I want to know at which thickness of a film with (11-20) faces the mean nearest-neighbour distance of Al2SbP (P3m1) comes to 2.4285 Å, within 0.0010 Å. To find out, I run PET-OMat-S calculations in UPET. The settings at which I am able to carry out runs are 6.1, 10.2, 14.3 and 18.4 Å.

My first run is at 10.2 Å. The result is 2.4354 Å. The value so far is too high, but I do not yet know which way to go. A second run at 6.1 Å gives 2.4284 Å. This result lies within the tolerance of the target value, so no further run is needed.